Matching a required defect formation energy within a set of aluminium vacancies in crystals that contain ruthenium

Among 8 aluminium vacancies in crystals that contain ruthenium, a crystal with a defect formation energy of 5.6 eV, within 0.2 eV, was sought. Candidates were calculated one after another using r2SCAN in VASP 6.6.1.

For each candidate, outward shift of the neighbours was available from earlier calculations and is shown here.

```
candidate,crystal structure,defect,mean outward shift of neighbours (Å)
TiNbAl2Ru4,P4/mmm,"Al vacancy (site 1 of 2), cell of 31 atoms",0.0
Al2Ru,I4/mmm,"Al vacancy, cell of 26 atoms",0.0
Al4CuRu,R-3m,"Al vacancy (10-fold site), cell of 23 atoms",0.0
Al4Ir2Ru2Mo,P3m1,"Al vacancy (next to 1 Ir, 3 Mo and 6 Ru), cell of 35 atoms",-0.2
Al8Cu3Ru,C222,"Al vacancy (next to 11 Al and 4 Cu), cell of 35 atoms",0.0
Al3Ru2,I4/mmm,"Al vacancy (next to 9 Al and 5 Ru), cell of 24 atoms",0.0
Al4NiRhRu2,Pmm2,"Al vacancy (next to 6 Al, 2 Rh and 6 Ru), cell of 31 atoms",0.0
NbAlRu2,Heusler,"Al vacancy, cell of 31 atoms",0.0
```

Candidates were picked using a trend seen in earlier results for aluminium vacancies in crystals that contain ruthenium, where those with a larger outward shift of the neighbours mostly showed a higher defect formation energy.

The search began with the Al vacancy in Al4Ir2Ru2Mo, whose defect formation energy came out as 0.0 eV. Being too low, the value called for a crystal with a larger outward shift of the neighbours. The Al vacancy in TiNbAl2Ru4, at 0.0 Å, was chosen and gave 5.5 eV. This crystal was accepted as the one sought, which ended the search.